Which of 9 crystals that contain tin has a minimum direct gap of 1.379 eV, within 0.050 eV? Candidates are calculated one after another with LDA in GPAW 26.7.0. The crystal structures were relaxed with PBE+D3(BJ) before these calculations. The candidates are listed with their known mean atomic mass.

```
candidate,structure,mean atomic mass (u)
GeSnF8,C2/m,34
MgZnSn2O4,P4mm,49
ZnSnTeSe,R3m,98
PtSnS4,P3m1,74
GeSnBi4Te8,Cm,146
MgCd2Sn3O6,P4mm,58
PtSnSe2S2,P2/m,89
MgSn3O4,P4mm,56
MgSnO2,Amm2,44
```

The choice is guided by a trend seen in earlier results for crystals that contain tin: as the mean atomic mass rises, the minimum direct gap mostly falls. The search starts with GeSnBi4Te8, for which 0.234 eV is obtained. Since the value is too low, ZnSnTeSe is calculated next for its lower mean atomic mass of 98 u. The result is 0.713 eV. This is too low, so a crystal with a lower mean atomic mass is taken next: PtSnS4, with 74 u. It gives 1.351 eV. The search among the crystals ends here, since this one fulfils the condition.